### On the Young's modulus of crystals of space group C2 and the search for a target value

We search 10 crystals of space group C2 for a Young's modulus of 51.7 GPa, allowing a tolerance of 6.0 GPa. Each candidate is treated individually with MACE at the MACE-MPA-0 level. Previously calculated values of the volume per atom are available for all candidates and are reported in the table that follows.

```
candidate    volume per atom (Å³)
LuScSi2O7                  12.262
ScGaSi2O7                  11.209
AuPdSn4Bi4                 28.030
ScAlSi2O7                  10.758
Al2GaIn2As5                25.778
Tl3Cu5O4                   18.965
Zr6HfGeO16                 11.592
Cu4AgSn                    14.627
Ge5Sn2Pb3                  30.716
ScInSi2O7                  12.188
```

For crystals of space group C2, prior data suggest that the volume per atom and the Young's modulus move in opposite directions: a larger volume per atom mostly coincides with a lower Young's modulus. This relation is used to guide the search.

The initial candidate, ScAlSi2O7, returns a Young's modulus of 192.7 GPa.

This result is too high, so a crystal with a larger volume per atom is chosen next: Al2GaIn2As5, with a volume per atom of 25.778 Å³. It gives 69.9 GPa.

A linear estimate places the target at a volume per atom of about 28.004 Å³. Among the candidates still available, AuPdSn4Bi4 (28.030 Å³) lies nearest and returns 25.6 GPa.

After three runs, no crystal satisfying the criterion was identified. The closest result is 69.9 GPa for Al2GaIn2As5. According to the guiding rule and the data collected, the sought crystal should exhibit a volume per atom between 25.778 Å³ and 28.030 Å³, and none of the candidates not yet examined lies there.